Among 8 crystals with the rock-salt structure, we search for one with a longitudinal speed of sound of 4.57 km/s within 0.20 km/s, calculating each candidate separately with rVV10 in the unnamed plane-wave code. Earlier calculations give the following values of mean nearest-neighbour distance for the candidates.

```
candidate,mean nearest-neighbour distance (Å)
GeS,2.754
GeSe,2.869
ZrN,2.313
CdTe,3.081
ThC,2.696
TiN,2.136
ThN,2.608
GeTe,3.047
```

The choice was guided by earlier results for crystals with the rock-salt structure, among which those with a larger mean nearest-neighbour distance mostly have a lower longitudinal speed of sound. We start with CdTe, which gives a longitudinal speed of sound of 3.27 km/s. The result is below the target, so we choose a crystal with a smaller mean nearest-neighbour distance, namely GeS (2.754 Å). It gives 5.43 km/s. From a straight line through the last two results, the target should lie at a mean nearest-neighbour distance of about 2.884 Å. GeSe, at 2.869 Å, is the nearest of those left and gives 4.59 km/s. This is within the tolerance, and the search ended after three runs with this crystal.